The search asks which of 13 crystals that contain zirconium has a shear modulus of 24 GPa, within 2 GPa. The shear modulus is calculated with SevenNet-0 in SevenNet, one candidate at a time. Earlier calculations give the formation energy of each candidate, and these values are listed in the following table.

```
candidate             formation energy (eV/atom)
ZrHf4Al3 (P-6m2)                         -0.2500
Zr2HfNb2N5 (Cm)                          -1.4582
Zr2SeC (P6_3/mmc)                        -1.2082
Zr4HfC2N3 (I4/mmm)                       -1.4362
ZrCoRuSi2 (I-4m2)                        -0.8017
BaCaZr2O6 (Fm-3m)                        -3.1758
Zr2TaWSi4 (Pm)                           -0.6534
Ba2SrZr3O9 (Pmm2)                        -3.2547
Zr3Si3N8 (R-3m)                          -1.0187
Zr2TeC (P6_3/mmc)                        -0.9308
Ca2ZrTiO6 (P4/mmm)                       -3.0862
ZrHfTa2Nb2V2C8 (R3m)                     -0.6343
Ba2ZrHfO6 (P4/mmm)                       -3.3451
```

In earlier results for crystals that contain zirconium, a lower shear modulus mostly appears together with a higher formation energy, and the search used this relation to decide which candidates to calculate.

Calculating ZrHfTa2Nb2V2C8 first yields a shear modulus of 109 GPa. Since the value lies above the target, the search moves to a higher formation energy and takes ZrHf4Al3 (-0.2500 eV/atom), which yields 24 GPa. That result matches the target of 24 GPa, so this crystal is the one that was sought.